Goal: find the biaxial strain in the (100) plane at which SiGeSn2O8 (Pmmm) has a minimum direct gap of 0.811 eV, within 0.010 eV. We use PBE calculations in VASP 6.6.1. The data set covers -1, 0, +1 and +2 % and no other settings.

Run 1 is at 0 %. The result is 0.936 eV. This is too high. One run does not show which way to go, so a second run is made at -1 %. It gives 1.018 eV.

Going the other way, the next run is at +2 %. It gives 0.807 eV. This is close enough to 0.811 eV. The search is complete. For exactly 0.811 eV, interpolation between the runs gives about +1.94 %.